Which of 8 films with (111) faces has a surface energy of 1.39 J/m², within 0.04 J/m²? The surface energy is determined for one candidate at a time with VASP using PBEsol. The table below lists the mean nearest-neighbour distance of each candidate, taken from earlier calculations.

```
candidate	crystal structure	film	mean nearest-neighbour distance (Å)
ZnAu3(111)	Cu3Au type	7.0 Å	2.817
CuAu3(111)	Cu3Au type	4.6 Å	2.693
Pt(111)	fcc	6.8 Å	2.769
Al2Cu(111)	antifluorite	6.6 Å	2.445
Cs2TiCl6(111)	Fm-3m	5.9 Å	2.599
Ag(111)	fcc	4.7 Å	2.865
Co(111)	fcc	16.0 Å	2.415
LiZn(111)	Fd-3m	3.5 Å	2.549
```

The choice of candidates was guided by earlier results for films with (111) faces, in which a larger mean nearest-neighbour distance is mostly accompanied by a lower surface energy.

Beginning with CuAu3(111), one obtains a surface energy of 1.03 J/m².

Because the last value is too low, Cs2TiCl6(111) is chosen next for its smaller mean nearest-neighbour distance of 2.599 Å, yielding 0.07 J/m².

The value for Cs2TiCl6(111) departs from the target rather than approaching it, a reminder that the mean nearest-neighbour distance is not the only factor involved. As the result falls short of the target, the search turns to a crystal with a smaller mean nearest-neighbour distance, namely Co(111) (2.415 Å), and obtains 2.48 J/m².

A straight line through the last two points indicates a mean nearest-neighbour distance of about 2.498 Å, and LiZn(111), whose mean nearest-neighbour distance of 2.549 Å is the nearest among the rest, returns 1.38 J/m².

The crystal thus satisfies the requirement, and the search concluded after four runs.